**Screening point defects in crystals that contain beryllium by maximum gap near the Fermi level**

Which of 14 point defects in crystals that contain beryllium has a maximum gap near the Fermi level of 3.681 eV, within 0.100 eV? The maximum gap near the Fermi level is calculated for one candidate at a time with r2SCAN in the unnamed code. The candidates and their distances to the site's neighbours from earlier calculations are listed in the table.

```
candidate     crystal structure                      defect  mean distance to neighbours (Å)
Zn4BeTe2Se3                Imm2  Ga-doped, cell of 30 atoms                             2.65
BeAg2SiS4                   I-4  Ga-doped, cell of 40 atoms                             2.27
BeCdGe2As4                  I-4  Bi-doped, cell of 40 atoms                             2.82
BeCd5Se3S3                 P3m1  Cl-doped, cell of 48 atoms                             2.75
Ca2Be4As3P                   Cm  Te-doped, cell of 50 atoms                             2.56
Na2Be2O3                 P2_1/c  Hg-doped, cell of 28 atoms                             2.45
BeS                 zinc blende                     3.7% As                             2.21
BeCdHgSe3                  P3m1  Al-doped, cell of 24 atoms                             2.50
BeO                    P4_2/mnm   P-doped, cell of 32 atoms                             2.00
BeAg2SnSe4                  I-4  Bi-doped, cell of 32 atoms                             2.53
BeSe                zinc blende   I-doped, cell of 54 atoms                             2.52
BeAg2SnS4                   I-4   V-doped, cell of 32 atoms                             2.24
MgBe3O4                   I-42m  Cu-doped, cell of 64 atoms                             1.91
Zn3Be2Te3Se2                R3m   P-doped, cell of 30 atoms                             2.28
```

The candidates are point defects in crystals that contain beryllium. In earlier results for such crystals, a larger distance to the site's neighbours mostly went with a smaller maximum gap near the Fermi level. This rule guides the search. P-doped Zn3Be2Te3Se2 goes first and gives 1.353 eV. The result lies below the target. Next is Cu-doped MgBe3O4, with a smaller distance to the site's neighbours of 1.91 Å. It gives 4.396 eV. Joining the last two results with a straight line gives a target distance to the site's neighbours of about 2.00 Å. Next is P-doped BeO, the closest left at 2.00 Å. It gives 3.744 eV. Its value meets the target of 3.681 eV. This is the crystal that was looked for.